Using MACE-MPA-0 in MACE 0.3.16, I vary the biaxial strain in the (0001) plane until the mean nearest-neighbour distance of Si3GeC (R3m) is 2.1375 Å to within 0.0010 Å. The settings open to me are 0, +1.2, +2.4 and +3.6 %, and nothing else.

At +3.6 % the result is 2.1479 Å.

The current value is too high, and stretching a crystal usually moves its atoms apart. That points me to +2.4 %, which came out at 2.1378 Å. That matches 2.1375 Å within tolerance. Done.